Which of 15 crystals that contain titanium has a density of 17.3 g/cm³, within 0.3 g/cm³? The density was calculated with PBEsol in VASP, one candidate at a time. The table below gives the mean atomic mass of each candidate, which is known beforehand.

```json
[
  {"candidate": "TiTaVC3", "structure": "I4mm", "mean atomic mass (u)": 52.63},
  {"candidate": "Ti3O2", "structure": "R-3c", "mean atomic mass (u)": 35.12},
  {"candidate": "SrTi2SnS6", "structure": "P4/mmm", "mean atomic mass (u)": 49.44},
  {"candidate": "TiIr2W", "structure": "P4/mmm", "mean atomic mass (u)": 154.04},
  {"candidate": "TiCrN2", "structure": "R-3m", "mean atomic mass (u)": 31.97},
  {"candidate": "TiTaAl2", "structure": "I4/mmm", "mean atomic mass (u)": 70.70},
  {"candidate": "TiZnCu2Se4", "structure": "I-42m", "mean atomic mass (u)": 69.53},
  {"candidate": "HfTi2Pb3O9", "structure": "P4mm", "mean atomic mass (u)": 69.32},
  {"candidate": "TiNi2B", "structure": "Heusler", "mean atomic mass (u)": 44.02},
  {"candidate": "Ca2TiPtO6", "structure": "C2/m", "mean atomic mass (u)": 41.91},
  {"candidate": "TiSiGeO6", "structure": "P2", "mean atomic mass (u)": 27.18},
  {"candidate": "TiWSiC", "structure": "R3m", "mean atomic mass (u)": 67.95},
  {"candidate": "HfTiO4", "structure": "Pmmn", "mean atomic mass (u)": 48.39},
  {"candidate": "HfTiSiGeO8", "structure": "I-4m2", "mean atomic mass (u)": 37.92},
  {"candidate": "TiTaNb2Rh4", "structure": "Amm2", "mean atomic mass (u)": 103.28}
]
```

Within crystals that contain titanium, the mean atomic mass and the density have mostly risen together in earlier results: a higher mean atomic mass, a higher density. That helps decide where to look.

1. A first calculation for TiTaAl2 yields a density of 7.3 g/cm³.
2. Since the value is too low, the next candidate should have a higher mean atomic mass. That is TiIr2W, at 154.04 u, and it yields 17.4 g/cm³.

This crystal meets the target of 17.3 g/cm³ and is the one we wanted. The search took two runs.